Reaching a chosen mean nearest-neighbour distance in Li2PdO2 (Immm) by adjusting the strain along [010] under uniaxial stress

The target is a mean nearest-neighbour distance of 1.9311 Å (within 0.0010 Å) for Li2PdO2 (Immm). Calculations with PBEsol in Quantum ESPRESSO locate the required strain along [010] under uniaxial stress. Within this study, simulations are restricted to -2.25, -1.5, -0.75 and 0 %.

Starting from 0 %, the result is 1.9491 Å. Physical reasoning sets the next step: stretching a crystal usually moves its atoms apart. As the value is too high, the search continues at -0.75 % and obtains 1.9398 Å. Linear estimation from the last two points suggests about -1.45 %, so -1.5 % is run next, yielding 1.9306 Å. This value is within the tolerance, and the search stops here after three runs.